# Minimum optical phonon frequency of crystals of space group Cm: selection of a candidate

The question is which of 15 crystals of space group Cm has a minimum optical phonon frequency within 4.00 cm⁻¹ of 93.23 cm⁻¹. PET-OMat-S calculations in UPET are done for one candidate at a time.

From earlier calculations, the bulk modulus of each candidate is known. The values are given in the following table.

```
candidate	bulk modulus (GPa)
Zr3Hf2MoN6	249.90
Sc2FeSbO6	54.45
Li4VInO6	53.06
Sr2ZnPdSi6	73.41
Ni3CuSn2Bi	95.80
Al2In3As2P3	61.79
YGaIn2N4	119.06
Si7Ge8C	77.15
In4SbAs2P	46.07
YGa5N6	147.21
Ga5InAs2P4	65.57
AlB3AsN3	144.20
Si9Sn	78.51
FeCo2NiB2	253.57
SiGeSn2	48.67
```

The choice was guided by earlier results for crystals of space group Cm, in which a higher bulk modulus mostly comes with a higher minimum optical phonon frequency.

Starting with Si7Ge8C, the calculated minimum optical phonon frequency is 62.37 cm⁻¹.

Because the result is too low, YGa5N6 is calculated next, as its bulk modulus of 147.21 GPa is higher. It gives 94.27 cm⁻¹.

This is the crystal being searched for, and the search ends after two runs.